The question is this. At what pressure does the band gap of ScInO3 (P6_3/mmc) reach 2.203 eV, within 0.007 eV? We answer it with optB88-vdW calculations in VASP. Before these calculations, each crystal structure had been relaxed with PBEsol. Runs are only possible at 0, 1.5, 3, 4.5 and 6 GPa.

To begin, we take 0 GPa. This yields 2.130 eV. The first setting was the outermost one available. Its value was too low. So the remaining choices all lie on one side. We try 3 GPa next and obtain 2.207 eV. That lies within the tolerance. The search is complete after two runs.